Among 11 crystals that contain strontium, one with a formation energy of −2.2240 eV/atom, within 0.1000 eV/atom, is to be found. Candidates are calculated one by one with PBEsol in SIESTA.

To guide the search, we use the mean atomic mass of each candidate, which is already available:

\begin{tabular}{lr}
\hline
candidate & mean atomic mass (u) \\
\hline
Sr2ScNbO6 (P4/mmm) & 40.9 \\
BaSrCu2O4 (P-1) & 52.0 \\
RbSrLaMoO6 (F-43m) & 50.4 \\
Sr2Au2SiGe (Pmm2) & 111.6 \\
SrLaBi (Imm2) & 145.2 \\
SrCuPdGe2 (I-4m2) & 80.6 \\
Sr2Mn2ZnPb3 (I4mm) & 121.5 \\
SrLa2SnO6 (P2\_1/c) & 58.0 \\
Sr2ZrTiO6 (Amm2) & 41.0 \\
Sr3Ru2Br2O5 (I4/mmm) & 58.7 \\
Ba2Sr2Zr2SnPbO12 (P-4m2) & 57.5 \\
\hline
\end{tabular}

Among crystals that contain strontium, a higher mean atomic mass mostly goes with a higher formation energy, according to earlier results. This helps us choose the next candidate.

1. For the first candidate, BaSrCu2O4, we obtain a formation energy of −1.7926 eV/atom.
2. Since the value is too high, we look for a lower mean atomic mass. Sr2ScNbO6, at 40.9 u, gives −3.3085 eV/atom.
3. The linear estimate from the last two results is a mean atomic mass of about 48.8 u. We take RbSrLaMoO6, whose mean atomic mass of 50.4 u is nearest, and obtain −2.6623 eV/atom.

The last step is to compare the remaining candidates with the range the search now calls for. By the search rule and the results so far, a mean atomic mass between 50.4 u and 52.0 u is needed to reach −2.2240 eV/atom. None of the untried candidates has one. With three runs made in total, the search ends, and the closest result belongs to BaSrCu2O4, with −1.7926 eV/atom.